# Target elastic constant C11 within a group of crystals of space group F-43m that contain tin

Search over 11 crystals of space group F-43m that contain tin for an elastic constant C11 of 61.79 GPa, within 6.00 GPa. Method: MACE-MPA-0. Program: MACE. One candidate per run. Known mean nearest-neighbour distance, taken from earlier calculations, per candidate:

| candidate | mean nearest-neighbour distance (Å) |
|---|---|
| Ni2AuSn | 2.71 |
| Cu2AgSn | 2.77 |
| Ni2CuSn | 2.59 |
| Ni2AgSn | 2.69 |
| InAu2Sn | 3.06 |
| MgAg4Sn | 2.95 |
| Mg4SiSnO8 | 1.89 |
| Mg4TiSnO8 | 1.97 |
| LiMgAuSn | 2.90 |
| SiSn6O8 | 1.96 |
| LiCdPtSn | 2.85 |

For crystals of space group F-43m that contain tin, earlier results indicate that the elastic constant C11 is mostly lower where the mean nearest-neighbour distance is larger. The search uses this to decide which candidate to try.

The first candidate is Mg4SiSnO8. Its elastic constant C11 is 238.15 GPa.

Above the target. A larger mean nearest-neighbour distance is needed, so MgAg4Sn comes next, with 2.95 Å. Its result is 76.87 GPa.

The last two results, joined by a straight line, point to a mean nearest-neighbour distance of about 3.05 Å. InAu2Sn, at 3.06 Å, is the closest left. It gives 55.89 GPa.

This crystal meets the target. Done.